I looked for the biaxial strain in the (0001) plane that brings the mean nearest-neighbour distance of TaNbC2 (P-6m2) to 2.177 Å, within 0.003 Å, using PBE in the unnamed code and trying one setting after another. Bear in mind that the calculations can be set up at -0.8, 0, +0.8 and +1.6 % and at no other settings.

At 0 %, the first calculation came out at 2.143 Å. The value so far was too low, and since stretching a crystal usually moves its atoms apart, the next setting had to lie on the side that corrects this. I chose +0.8 %, which gave 2.160 Å. Drawing a straight line through the last two results puts the target at roughly +1.60 %. The closest setting I could use was +1.6 %, and there the result was 2.177 Å. Since this lies within the tolerance, the search was complete after three runs.